Goal: find one of 11 crystals that contain gallium with a Debye temperature of 374.0 K, within 9.0 K. Candidates are calculated one by one with SevenNet-0 in SevenNet. For all candidates, the mean atomic mass is known in advance:

| candidate | structure | mean atomic mass (u) |
|---|---|---|
| Ga3SbP2 | P3m1 | 65 |
| GaAlP2 | R3m | 40 |
| GaAuTeSe | R3m | 118 |
| AlGaIn2Sb4 | Cm | 102 |
| Al3GaIn2P2N4 | P1 | 42 |
| GaInAs2 | I-42d | 84 |
| LiGaSeS | I2_12_12_1 | 47 |
| Li3AlGa2O6 | C2/m | 24 |
| Ga4InSb4P | Cm | 91 |
| GaRu3 | Cu3Au type | 93 |
| GaInAsP | I2_12_12_1 | 73 |

The choice follows a trend seen in earlier results for crystals that contain gallium. When the mean atomic mass is higher, the Debye temperature is mostly lower. Candidate 1 is LiGaSeS, with a result of 260.9 K. This falls short. The next candidate, Li3AlGa2O6, has a lower mean atomic mass of 24 u. Its result is 621.3 K. A linear estimate from the last two results gives a mean atomic mass of about 40 u. The closest remaining candidate is GaAlP2, at 40 u. The result is 369.8 K. This is the one that was looked for. The search stops after three runs.